Control of lattice parameter c in SrLa2Sn3O9 (P-3m1) by pressure

The aim is to find the pressure that brings the lattice parameter c of SrLa2Sn3O9 (P-3m1) to 7.1289 Å with a tolerance of 0.0100 Å. Calculations are carried out at the PET-OMat-S level in UPET. The search is restricted to the discrete settings 0, 2.5, 5 and 10 GPa.

An initial run at 0 GPa yields 7.3643 Å.

The present value is too high. Because pressure usually shortens the lattice parameters, the appropriate next setting is 5 GPa, and this yields 7.2196 Å.

A linear estimate based on the last two runs places the target near 8.1 GPa. The closest setting available is 10 GPa, which yields 7.1231 Å.

Agreement with 7.1289 Å is thus achieved within the tolerance, concluding the search after three runs.

For reference, the complete set of runs is given below in order of execution.

```
pressure (GPa)   c (Å)
0               7.3643
5               7.2196
10              7.1231
```